# Matching the lattice parameter b of K5AuI2O2 (Pbam) to a target through the pressure

At which pressure does the lattice parameter b of K5AuI2O2 (Pbam) reach 13.73 Å, within 0.02 Å? Calculations with WC in SIESTA 5.4.2 answer this. Runs are available only at 0, 1, 2 and 4 GPa.

First result: 13.96 Å, at 0 GPa. Because pressure usually shortens the lattice parameters, a result that is too high points to 2 GPa. That run gives 13.69 Å. The results at 0 GPa and 2 GPa enclose the target. At 1 GPa, between them, we get 13.81 Å. The search ends without a match. The target, 13.73 Å, lies between the results for the neighbouring settings 1 GPa and 2 GPa, yet both miss it by more than the tolerance. 2 GPa comes closest, at 13.69 Å. Linear interpolation puts the target near 1.7 GPa.